Calculations with MACE-MPA-0 in MACE are made one candidate at a time to find which of 15 crystals that contain barium has a longitudinal speed of sound of 3.2 km/s, within 0.1 km/s. The volume per atom of each candidate is known from earlier calculations and is listed below.

\begin{tabular}{lrr}
\hline
candidate & structure & volume per atom (Å³) \\
\hline
Ba2TiTaO6 & P4/mmm & 13.8 \\
BaZr2SnO6 & Cmcm & 15.4 \\
BaSr5O6 & P-62m & 18.2 \\
Ba2TiTe4 & I4/mmm & 36.6 \\
BaTi2SnO6 & Pmm2 & 15.2 \\
Ba3ZrSn2O9 & P-3m1 & 14.9 \\
BaSrZrSnO6 & P4\_2/mmc & 14.7 \\
Ba2NbAlO6 & Fm-3m & 13.1 \\
BaTiO3 & cubic perovskite & 13.1 \\
BaMg2P2 & P-3m1 & 25.0 \\
BaSrHfTiO6 & I-4 & 13.6 \\
Ba3AlO5 & I4/mcm & 17.7 \\
BaNaNbSnO6 & F-43m & 13.7 \\
Ba3Zr2SnO9 & P4/mmm & 15.2 \\
BaEu3O4 & Pm-3m & 18.1 \\
\hline
\end{tabular}

Earlier results for crystals that contain barium show that a larger volume per atom mostly comes with a lower longitudinal speed of sound. This trend guides the choice of candidates. First, Ba3ZrSn2O9 is calculated. Its longitudinal speed of sound is 6.1 km/s. Since the value exceeds the target, a crystal with a larger volume per atom is chosen next. This is Ba2TiTe4, at 36.6 Å³, which gives 3.2 km/s. The search ends here, since this crystal meets the target within the tolerance.